We look for the share of In replaced by Al that brings the band gap of In2O3 (R-3c) to 2.040 eV, allowing a tolerance of 0.300 eV. The calculations use LDA in ABINIT. Since calculations could be done at 0, 25, 50, 75 and 100 % only, the question must be answered among these values.

The first run, at 75 %, gives 3.945 eV.

This is too high, and a single run does not tell us which way to move, so a second run is made at 25 %. It gives 1.975 eV.

This is within the tolerance, so the search ends here.

Interpolation between the calculated points puts the setting for exactly 2.040 eV at about 26.6 %.